## Tuning the basal-plane Drude plasma energy of TiCd (P4/nmm) by biaxial strain in the (001) plane

Target: a basal-plane Drude plasma energy of 3.964 eV for TiCd (P4/nmm), within 0.030 eV. Calculations with PBEsol in the unnamed code search over biaxial strain in the (001) plane. The search is limited to runs at 0, +1, +2 and +3 %.

A first calculation at 0 % yields 4.496 eV. The first run used the extreme setting and gave a value that is too high, so only settings on one side remain. The next is +1 %, which gives 4.386 eV. Not far enough yet. Continuing to +2 % gives 4.160 eV. On a straight line through the last two points, the target lies at about +2.9 %. A run at the nearest setting, +3 %, gives 3.976 eV. That is close enough to 3.964 eV, within tolerance, so no further run is made.

Run log, in the order the calculations were made:

```
strain (%),basal-plane Drude plasma energy (eV)
0,4.496
1,4.386
2,4.160
3,3.976
```